The aim is to find, among 12 crystals of space group P-4m2, one with a band gap of 1.277 eV to within 0.050 eV. Each candidate is calculated in turn with MS2 in GPAW 26.7.0. Earlier calculations give the formation energy of each candidate:

<table>
<tr><th>candidate</th><th>formation energy (eV/atom)</th></tr>
<tr><td>SiGe3</td><td>0.025</td></tr>
<tr><td>CuAgBr2</td><td>−0.211</td></tr>
<tr><td>Na2LiInP2</td><td>−0.536</td></tr>
<tr><td>Al2SbAs</td><td>−0.381</td></tr>
<tr><td>CuAgI2</td><td>−0.171</td></tr>
<tr><td>Ge3C</td><td>0.540</td></tr>
<tr><td>InCuSe2</td><td>−0.389</td></tr>
<tr><td>ScInN2</td><td>−0.811</td></tr>
<tr><td>GaIn2BP4</td><td>−0.074</td></tr>
<tr><td>SiGeSn2</td><td>0.110</td></tr>
<tr><td>CuAgCl2</td><td>−0.311</td></tr>
<tr><td>MgHgS2</td><td>−0.881</td></tr>
</table>

Among crystals of space group P-4m2, a higher formation energy has mostly gone with a smaller band gap in earlier results, and the search uses this as a guide.

First, CuAgCl2: the result is 0.393 eV. Too low. The next choice is MgHgS2, whose formation energy of −0.881 eV/atom is lower, and its result is 1.481 eV. The straight line through the last two results reaches the target at a formation energy of about −0.774 eV/atom. Next is ScInN2, whose formation energy of −0.811 eV/atom is nearest, and the result is 1.307 eV. This crystal falls within the tolerance and is therefore the match. The search took three runs.